The task: find the biaxial strain in the (001) plane that gives CoNi2S4 (spinel) a strain normal to the plane of -0.76 %, within 0.20 %. We use PET-OMAD-S in UPET 0.3.1. The available runs use -2.4, -1.2, +1.2 and +2.4 %, and nothing lies in between.

The search begins at +2.4 %, which gives -1.95 %. At this point the value is too low. The next run uses -1.2 %, because a crystal that is stretched in a plane usually gets thinner across it, and it gives 0.86 %.

A linear estimate from the last two runs puts the target near +0.9 %. We run the nearest available setting, +1.2 %, and obtain -0.76 %. The result falls within the tolerance, which completes the search.